Calculations with r2SCAN in VASP locate the pressure that brings the volume per atom of RuAs2 (Pnnm) to 16.09 Å³, within 0.07 Å³. Results are available solely for 0, 4, 8 and 16 GPa.

The first run, at 16 GPa, gives 15.54 Å³. The value so far is too low. Since pressure lowers the volume per atom, the next run uses 4 GPa, which gives 16.47 Å³.

By a straight line through the two latest runs, the target lies at about 8.9 GPa, so 8 GPa is next, giving 16.13 Å³. The result matches the target of 16.09 Å³ within the tolerance, so the search ends after three runs.

A complete list of the runs, in the order made, follows.

| pressure (GPa) | volume per atom (Å³) |
|---|---|
| 16 | 15.54 |
| 4 | 16.47 |
| 8 | 16.13 |